Runs with PBEsol in VASP 6.6.1 were used to locate the strain along [0001] under uniaxial stress at which the density of WO3 (P6/mmm) equals 6.386 g/cm³ to within 0.009 g/cm³. The set of possible settings is fixed: -1.6, -0.8, 0, +0.8 and +1.6 %.

Starting at +1.6 %, the result is 6.295 g/cm³. So far the value is too low. The next setting follows from the fact that stretching a crystal usually lowers its density, which points to +0.8 %. Its result is 6.338 g/cm³.

Drawing a straight line through the last two results gives roughly −0.09 %. The next run is at 0 %, the nearest available setting, and gives 6.382 g/cm³. That meets the target within the tolerance, and the search ends there.

All runs mentioned so far are collected below in the order they were run.

```
strain (%)	density (g/cm³)
1.6	6.295
0.8	6.338
0	6.382
```